For Mo2TeS3 (Imm2), the pressure is sought at which the minimum direct gap equals 0.829 eV within a tolerance of 0.003 eV. The calculations are done with PBE+D3(BJ) in VASP 6.6.1. The settings for which runs can be made are limited to 0, 2, 4 and 6 GPa. Values between or beyond these cannot be calculated.

The search begins at 6 GPa, where the result is 0.835 eV. The first run, at the extreme setting, gave a value that was too high, which leaves only one direction open. The run at 4 GPa comes next and yields 0.828 eV. The target is thus met within the tolerance, and the search concludes after two runs. An interpolation between the runs places the exact value of 0.829 eV at about 4.29 GPa.